Finding the share of As replaced by P that gives Ga7Sb3As4 (R3) a wanted Young's modulus

At which share of As replaced by P does the Young's modulus of Ga7Sb3As4 (R3) reach 88.56 GPa, within 1.00 GPa? To answer this, calculations with PBE in the unnamed code are run at several settings. In answering it, we can draw only on calculations at 0, 25, 50, 75 and 100 %, the settings at which runs are possible.

The first run, at 100 %, gives 98.10 GPa. An extreme setting was used for the first run, and the value it produced is too high. This leaves settings on one side only, and the natural next step is 50 %. That run gives 91.21 GPa. The linear estimate based on the two most recent runs is about 31 %. Since 25 % is the nearest setting available, we calculate there and find 84.68 GPa. The search ends without a suitable setting. The results for the neighbouring settings 25 % and 50 % lie on either side of the target of 88.56 GPa, but neither falls within the tolerance. The closer of the two is 50 %, with 91.21 GPa, and a straight line between the two results would reach the target at about 40 %.